This search goes through 9 crystals that contain aluminium to find one with a volume per atom of 23.4 Å³ within 0.6 Å³. The calculations use PBE in VASP 6.6.1, one crystal at a time. The following table lists the candidates together with their known mean atomic mass.

```
candidate         mean atomic mass (u)
NbAl2 (I4/mcm)                      49
AlMo3C (P-4m2)                      65
Al4B3Sb (P-62m)                     33
Al2Pt (P-62m)                       83
Al5Cl (F-43m)                       28
Ga3AlAs4 (P1)                       67
Al3W (ReO3 type)                    66
AlN (NiAs type)                     20
Sr2AlO (P-1)                        55
```

Earlier results for crystals that contain aluminium show that those with a higher mean atomic mass mostly have a larger volume per atom. This guides the choice of the next candidate.

The search begins with AlN. Its calculated volume per atom is 8.6 Å³. This is too low, so a crystal with a higher mean atomic mass is next: AlMo3C, whose mean atomic mass is 65 u. It gives 14.4 Å³. That is below the target, so we choose Al2Pt, whose mean atomic mass of 83 u is higher. It gives 28.8 Å³. The result lies above the target. We therefore move to a lower mean atomic mass and calculate Ga3AlAs4 (67 u), which yields 23.7 Å³. It matches the target of 23.4 Å³ within the tolerance, and the search stops after four runs.